Task: among 12 crystals of space group R3m, find one with a density of 7.450 g/cm³, within 0.200 g/cm³. I compute one candidate at a time, using PBEsol in the unnamed code. Each candidate with its known mean atomic mass:

| candidate | mean atomic mass (u) |
|---|---|
| SrNb3O6 | 46.2 |
| InAlN2 | 42.5 |
| Ta3AlNi8 | 86.6 |
| HfTiSi | 84.8 |
| Ti2Co7Mo4 | 68.6 |
| Cd5Te4Se | 115.1 |
| Ti2Al3Co3 | 44.2 |
| In2PN | 68.7 |
| Al7SbAs6 | 54.3 |
| AlGaPN | 35.4 |
| Al5As2P2N | 36.1 |
| ZnHgSeS | 94.3 |

Previous results for crystals of space group R3m link mean atomic mass and density. Those with a higher mean atomic mass mostly have a higher density, and I choose on that basis.

1. The first calculation, for Al7SbAs6, gives 3.805 g/cm³.
2. Too low a result was obtained, and the next candidate, Ta3AlNi8, was picked for its higher mean atomic mass of 86.6 u. Its result is 11.722 g/cm³.
3. The last two results, joined by a straight line, point to a mean atomic mass of about 69.2 u. I pick In2PN, at 68.7 u, and get 5.661 g/cm³.
4. That is below the target. Next is HfTiSi, with a higher mean atomic mass of 84.8 u. Result: 7.583 g/cm³.

That matches 7.450 g/cm³, so the search ends here.